Which biaxial strain in its plane brings the band gap of ZnCl2 (single layer) to 4.56 eV, give or take 0.01 eV? The calculations below, done with PBEsol in ABINIT 10.8.3, settle it. Settings other than -0.75, 0, +0.75 and +1.5 % could not be run, so only those values are covered.

First try: 0 %, which gives 4.65 eV.

To see which way to go from a value that is too high, a second run at +0.75 % is needed. It gives 4.61 eV.

Linearly, the last two runs point to about +1.69 %. I used +1.5 %, the nearest setting, and got 4.56 eV.

With 4.56 eV, the run at +1.5 % meets the target, and the search ends after three runs.